The task is to identify which of 12 crystals of space group Pmm2 has a transverse speed of sound of 2.3 km/s, within 0.1 km/s. The transverse speed of sound is calculated for one candidate at a time with PBEsol in the unnamed plane-wave code.

Known values of the mean atomic mass for the candidates are as follows.

```
candidate   mean atomic mass (u)
TaWMo2N4                    76.6
TaWMo2As4                  107.0
YZrHf2                     134.3
AgIrW2                     166.9
HfTi2VN4                    47.6
Mg3Cd3SeS5                  54.1
TaWMo2P4                    85.1
PtIrWMo                    166.8
NbVN2                       43.0
AgPtMo2                    123.7
AlGa2InSb4                  96.0
NiIrSi2                     76.8
```

Within crystals of space group Pmm2, earlier results show a lower transverse speed of sound for most of those with a higher mean atomic mass. This serves as a guide in choosing among the candidates.

Starting with NiIrSi2, the calculation yields a transverse speed of sound of 3.1 km/s. With the result too high, a candidate with a higher mean atomic mass is selected, namely AgPtMo2 at 123.7 u. It yields 2.7 km/s. The result lies above the target, so YZrHf2 is taken next because of its higher mean atomic mass of 134.3 u. It gives 2.3 km/s. This is the crystal in question, and no further candidates are examined.